**Finding the pressure for a set Poisson's ratio in BP (zinc blende)**

At which pressure does the Poisson's ratio of BP (zinc blende) come to 0.1943, within 0.0030? Calculations with PBEsol in Quantum ESPRESSO 7.5 answer this. Runs are possible at 0, 5, 10 and 20 GPa only.

The first run, at 0 GPa, gives 0.1342.

The opening run takes the outermost setting and falls short of the target. No setting lies further out, so the next candidate is 5 GPa. It gives 0.1522.

By a linear estimate from the last two runs, the target lies at about 16.7 GPa. At the nearest setting, 20 GPa, the result is 0.1938.

This meets the target of 0.1943 within the tolerance, so no further run follows.

The table that follows collects the runs described above in chronological order.

| pressure (GPa) | Poisson's ratio |
|---|---|
| 0 | 0.1342 |
| 5 | 0.1522 |
| 20 | 0.1938 |